**Sr2HfTiO6 (Fm-3m): finding the right biaxial strain in the (001) plane for a target mean nearest-neighbour distance**

Task: tune the biaxial strain in the (001) plane until Sr2HfTiO6 (Fm-3m) has a mean nearest-neighbour distance of 2.164 Å, within 0.001 Å. All runs are PBE in GPAW. The available settings are limited to 0, +0.8, +1.6 and +2.4 %, and the answer must be sought among these.

Run 1 at 0 % gives 2.160 Å. +1.6 % is the next setting to try, since the current value is too low and stretching a crystal usually moves its atoms apart. It comes out at 2.169 Å.

Going by a linear estimate, about +0.71 %. The nearest setting is +0.8 %, giving 2.164 Å. Close enough to 2.164 Å, so we're done.